Question: which of 13 crystals of space group P3m1 has a minimum direct gap of 1.367 eV, within 0.090 eV? The minimum direct gap is calculated for one candidate at a time with HSE06@PBE in GPAW 26.7.0. All geometries come from an earlier relaxation with PBE. Listed below is the mean atomic mass of each candidate, known in advance.

| candidate | mean atomic mass (u) |
|---|---|
| Mg3Zn3Cd2O8 | 39 |
| Al2Ga3In3P8 | 53 |
| AlGaSbAs | 73 |
| Al5GaP6 | 33 |
| ZnCd2PbSe4 | 102 |
| LaAlO3 | 43 |
| Cd6SeS5 | 76 |
| YGaAs2 | 77 |
| YGaN2 | 47 |
| Al2InSb3 | 89 |
| GaB2P3 | 31 |
| B3SbP2 | 36 |
| Al5GaSb6 | 78 |

Among crystals of space group P3m1, a higher mean atomic mass has mostly gone with a smaller minimum direct gap in earlier results, and the search uses this as a guide.

Run 1: Mg3Zn3Cd2O8, with 2.183 eV.

With the result too high, the search moves to Al2Ga3In3P8, whose mean atomic mass is 53 u, a higher value. It yields 1.542 eV.

Too high. Moving to a higher mean atomic mass, the next candidate is AlGaSbAs (73 u), which gives 0.741 eV.

Search status: closed without a match. Based on the results so far and the rule guiding the search, the wanted crystal should have a mean atomic mass between 53 u and 73 u. None of the untried candidates falls in that range. The closest result was that of Al2Ga3In3P8, at 1.542 eV.